Goal: among 14 crystals that contain scandium, one with a formation energy of -1.2419 eV/atom, within 0.1000 eV/atom. The formation energy is calculated per candidate with PBEsol in GPAW.

The table below lists the volume per atom of each candidate from earlier calculations.

```
candidate	volume per atom (Å³)
LuScF6 (P-3m1)	12.724
ScInSi2O7 (C2)	11.822
YSc2InN4 (Cmme)	12.291
ScTe (NiAs type)	24.428
Sc2TeSe2 (I-4m2)	27.887
ScPb2PTe6 (Fm-3m)	30.589
ScInSeS2 (P2/m)	22.477
ScHfGa2Mo2 (Amm2)	17.134
ScAlGa2O6 (R3)	9.982
ScSbO3 (R3m)	14.496
Sc4As3P (Pm-3m)	19.397
Sc3AlO6 (R3)	10.733
Sc2Ti2O7 (Fd-3m)	10.587
ScNbSiGe (Pmc2_1)	16.545
```

Earlier results for crystals that contain scandium show that those with a larger volume per atom mostly have a higher formation energy. This guides the choice of the next candidate.

For LuScF6, the first candidate, the calculation gives -3.9090 eV/atom. Since the value is below the target, the next choice is Sc2TeSe2, whose volume per atom is larger at 27.887 Å³. The result is -1.2997 eV/atom. With this result the target of -1.2419 eV/atom is met, and the search among the crystals is complete.